For Ba3Cd2Sb4 (C2/m) I look for the strain along [010] under uniaxial stress at which the mean nearest-neighbour distance comes to 3.1333 Å, within 0.0008 Å, using PBE calculations in VASP. The runs I have available cover -1, 0, +1 and +2 % and nothing in between.

I begin at 0 %, which gives 3.1379 Å. The value so far is too high. Since stretching a crystal usually moves its atoms apart, I move to -1 %, which gives 3.1333 Å. The result lies within the tolerance of the target, so I am done after two runs.